## GaAs (zinc blende): biaxial strain in the (001) plane required for a given minimum optical phonon frequency

Calculations with bond-order in LAMMPS 22 Jul 2025 were used to find at which biaxial strain in the (001) plane the minimum optical phonon frequency of GaAs (zinc blende) came to 301 cm⁻¹, within 1 cm⁻¹. Only the settings -2, -1, +1 and +2 % were open to calculation.

The first run, at -1 %, gave 308 cm⁻¹. The value lay above the target. Since a single run gave no direction, a second was made at +2 %, giving 297 cm⁻¹. The straight line through the two most recent results crossed the target near +0.9 %. At +1 %, the nearest available setting, the result was 301 cm⁻¹. The target of 301 cm⁻¹ was thereby met within the tolerance, and the search ended after three runs.